**Tuning TaCrN2 (P4/mmm) to a wanted density by varying the biaxial strain in the (001) plane**

We want the biaxial strain in the (001) plane at which TaCrN2 (P4/mmm) has a density of 10.391 g/cm³, give or take 0.040 g/cm³. The runs below use PBEsol in GPAW. The settings available are 0, +1.5, +3 and +4.5 %. No other values can be run.

The run at 0 % is the starting point, and it yields 11.187 g/cm³. The value so far is too high. Since stretching a crystal usually lowers its density, the next setting to try is +1.5 %, and that gives 10.914 g/cm³.

From the last two results, a straight line hits the target at roughly +4.4 %. The nearest setting, +4.5 %, gives 10.400 g/cm³. This is within tolerance. The answer is +4.5 %, giving 10.400 g/cm³, found after three runs.